Finding a crystal among crystals of space group Aea2 that has the wanted minimum direct gap

Question: which of 8 crystals of space group Aea2 reaches a minimum direct gap of 1.84 eV, to within 0.05 eV? Candidates are run one after another with rev-vdW-DF2 in VASP 6.6.1.

Earlier calculations have already provided the volume per atom for all candidates. They are:

\begin{tabular}{lr}
\hline
candidate & volume per atom (Å³) \\
\hline
SeO2 & 15.79 \\
SeI & 33.01 \\
SeBr & 28.55 \\
TeI & 37.36 \\
SBr & 27.92 \\
SI & 31.55 \\
SCl & 26.21 \\
SO2 & 17.27 \\
\hline
\end{tabular}

For crystals of space group Aea2, earlier results point to a rule: a larger volume per atom usually means a smaller minimum direct gap. That guides the choice of candidates.

We start with SO2, which gives 3.21 eV. Since that is too high, we pick SeBr, whose volume per atom is larger at 28.55 Å³. Its result is 1.32 eV. Going by a linear estimate through the last two results, the target needs a volume per atom of about 25.45 Å³. Next is SCl, closest at 26.21 Å³, which gives 2.41 eV. The last two results, joined by a straight line, point to a volume per atom near 27.43 Å³. Of the remaining crystals, SBr fits best (27.92 Å³). Its result is 1.82 eV. This is the crystal the search was after, found after four runs.